**The lattice parameter c of In2TeC (R3m) as a function of share of Te replaced by S: locating a target value**

We look for the share of Te replaced by S that brings the lattice parameter c of In2TeC (R3m) to 7.649 Å, allowing a tolerance of 0.030 Å. The calculations use PBE in VASP. Calculations are available only at 0, 33.3, 66.7 and 100 %, so the answer has to be one of these settings.

At 66.7 %, the starting point, the result is 7.374 Å.

We are below the target, but one result is not enough to fix the direction. A run at 100 % gives 7.078 Å.

From a straight line through the two latest points, the target should lie at roughly 36 %. A run at 33.3 %, the nearest setting to this, yields 7.637 Å.

Since this is within the tolerance of the target value, the search is complete after three runs.